The question for this entry: which of 11 crystals that contain tantalum has a transverse speed of sound of 3.27 km/s, within 0.09 km/s? We calculate the transverse speed of sound with PBE in SIESTA 5.4.2, one candidate at a time.

The table below lists the volume per atom of each candidate, taken from earlier calculations.

| candidate | volume per atom (Å³) |
|---|---|
| KTaO3 (cubic perovskite) | 13.004 |
| TaC (rock salt) | 11.255 |
| TaW (CsCl type) | 17.064 |
| BaTaO3 (cubic perovskite) | 14.013 |
| TaMo (CsCl type) | 16.849 |
| TiTaRu2 (Heusler) | 15.401 |
| Ba2TaSnO6 (Fm-3m) | 15.570 |
| ZrTaCl6 (Fm-3m) | 29.459 |
| Ba2TaAlO6 (Fm-3m) | 13.004 |
| TaNb (CsCl type) | 18.263 |
| Na2TaNbO6 (P4/mmm) | 12.571 |

Earlier results for crystals that contain tantalum show that those with a larger volume per atom mostly have a lower transverse speed of sound. We use this to guide the choice among the candidates. We begin with TaNb and obtain 1.99 km/s. Too low. The next candidate is Na2TaNbO6, with a smaller volume per atom of 12.571 Å³, and it gives 4.46 km/s. Fitting a straight line to the last two results gives an estimated volume per atom of 15.313 Å³. TiTaRu2, at 15.401 Å³, is the best match left. It yields 2.52 km/s. The linear estimate says a volume per atom of about 14.307 Å³. We pick BaTaO3, whose volume per atom of 14.013 Å³ is the closest available, and obtain 3.27 km/s. The result lies within the tolerance, so this crystal is the one we wanted.